### CoNi2Pt3 (C2/m): adjusting biaxial strain in the (001) plane to reach a chosen density

At which biaxial strain in the (001) plane does the density of CoNi2Pt3 (C2/m) come to 15.70 g/cm³, within 0.02 g/cm³? We answer this with SevenNet-l3i5 runs in SevenNet 0.13.0. We can run the calculations only at -1.5, -0.75, 0, +0.75 and +1.5 %.

We begin with 0 %, which yields 15.52 g/cm³. The current value is too low. Because stretching a crystal usually lowers its density, the search continues with -1.5 % and gets 15.70 g/cm³. This meets the target of 15.70 g/cm³, so no further runs are needed.